## Adjusting pressure to reach a chosen volume per atom in Y3Pd4 (R-3)

Aim: find the pressure at which the volume per atom of Y3Pd4 (R-3) reaches 20.13 Å³, within 0.04 Å³. Calculations with PBE in VASP answer this. The choice of setting is limited to 0, 1, 2 and 4 GPa.

Run 1 is at 0 GPa. It gives 20.93 Å³.

The value is too high. We know that pressure lowers the volume per atom. So we move to 2 GPa. The result is 20.50 Å³.

A straight line through the last two runs reaches the target at about 3.7 GPa. The nearest available setting is 4 GPa. It gives 20.11 Å³.

This is within the tolerance. The search ends.

Each run described above appears in the table, in the order in which it was made.

```
pressure (GPa)  volume per atom (Å³)
0                              20.93
2                              20.50
4                              20.11
```